At what pressure does the mean nearest-neighbour distance of Mn3CdTe4 (P-3m1) come to 2.8354 Å? A result within 0.0050 Å is accepted, and each run is made with PBE in SIESTA 5.4.2. Calculations can be carried out at the following settings only: 0, 1.5, 3, 4.5 and 6 GPa.

The search is begun at 0 GPa, where 2.9301 Å is found. It is known that pressure usually brings the atoms closer together. With the current value too high, the setting is therefore moved to 3 GPa, and 2.8787 Å is obtained. Drawing a straight line through the two most recent results places the target at about 5.5 GPa. The calculation is carried out at 6 GPa, the setting closest to this, giving 2.8339 Å. The result agrees with the target within the tolerance, so the search is stopped after three runs.